**Finding the share of Ga replaced by Zn that gives AlGa3PN3 (Cm) the wanted lattice parameter a**

I ran r2SCAN in the unnamed code to find the share of Ga replaced by Zn at which AlGa3PN3 (Cm) reaches a lattice parameter a of 12.4234 Å. The tolerance was 0.0070 Å. At the moment the only settings I can compute are 0, 5.56, 8.33 and 16.67 %.

Starting at 16.67 %, I got 12.5237 Å. Since the first run already used a setting at the end of the range, there was nowhere to go but back. Its value had been too high. I moved to 8.33 %. That run gives 12.4434 Å. The linear estimate from the last two runs is about 6.3 %. I used 5.56 %, the closest setting, and got 12.4083 Å. So there is no setting that works. 12.4234 Å lies between what 5.56 % and 8.33 % give, and they are adjacent. Both results are outside the tolerance. Of the two, 5.56 % is closer at 12.4083 Å. A straight-line estimate gives about 6.8 % for the target.